**Choosing biaxial strain in the (110) plane to set the density of GeO2 (rutile)**

Question: what biaxial strain in the (110) plane gives GeO2 (rutile) a density of 5.714 g/cm³, within 0.010 g/cm³? The runs below use PBE as implemented in Quantum ESPRESSO 7.5. I can run calculations only at the following settings: 0, +0.75, +1.5 and +2.25 %.

Starting at 0 %, I get 5.933 g/cm³. So far the result is too high. Because stretching a crystal usually lowers its density, the next run used +1.5 %. It gives 5.784 g/cm³. From a straight line through the last two points, the target lies at roughly +2.20 %. I use +2.25 % and get 5.712 g/cm³. This run, at +2.25 % with 5.712 g/cm³, meets the target. I stop here after three runs.